Question: which of 15 crystals of space group C2/m has a minimum direct gap of 1.40 eV, within 0.10 eV? The minimum direct gap is calculated for one candidate at a time, with PBEsol in the unnamed plane-wave code.

Each candidate already has a calculated formation energy. These are:

```
candidate   formation energy (eV/atom)
CaV2O6                           -2.66
Mg5Sn2O7                         -2.19
Ca2TaN3                          -1.36
MgTa2O6                          -2.84
Y2Sc2InN5                        -1.48
TaNbO5                           -2.78
ZrSiO4                           -3.04
NbAlO4                           -2.90
Li2Cu2TeO6                       -1.21
Rb2CuAuO2                        -0.88
Y2Si2O7                          -3.31
BaW2S6                           -0.88
PbSbS2Br                         -0.55
Sc2Ge2O7                         -2.60
YCN                              -0.59
```

Earlier results for crystals of space group C2/m show that those with a higher formation energy mostly have a smaller minimum direct gap. This guides the choice. For Li2Cu2TeO6, taken first, the minimum direct gap is 0.92 eV. The result is below target. Next comes Y2Sc2InN5, whose formation energy is lower at -1.48 eV/atom, and it gives 1.22 eV. To bring the value up, Sc2Ge2O7 is chosen (formation energy -2.60 eV/atom, lower). Result: 4.41 eV. The result is above target. Next comes Mg5Sn2O7, whose formation energy is higher at -2.19 eV/atom, and it gives 1.34 eV. Match found. The search ends with this crystal.